From a pool of 10 crystals of space group P1, one candidate at a time is calculated with r2SCAN in VASP, with the goal of finding a volume per atom of 29.467 Å³ to within 0.700 Å³. For each candidate, the mean atomic mass is available in advance and is shown below.

```
candidate      mean atomic mass (u)
Rb2Au2I3Cl3                     105
Be2SiGeAsP3                      36
Li4Mg2Sn2SeS7                    39
HfSnTeSe2S                      102
MgAg2HgAs2S6                     65
Zn2Ag4Si2S7O                     54
Ba4SnPb3S8                       97
Sn7PbTe4Se2S2                   111
Ta2SbAsO8                        57
Ba4Sn3PbS8                       86
```

In the case of crystals of space group P1, earlier work shows that a higher mean atomic mass is largely associated with a larger volume per atom, and the search is steered accordingly. The first candidate, MgAg2HgAs2S6, gives a volume per atom of 22.232 Å³. Since the result lies below the target, the next candidate should have a higher mean atomic mass. The choice is Ba4Sn3PbS8 (86 u), giving 29.893 Å³. This crystal thus satisfies the target, and the search ends after two runs in total.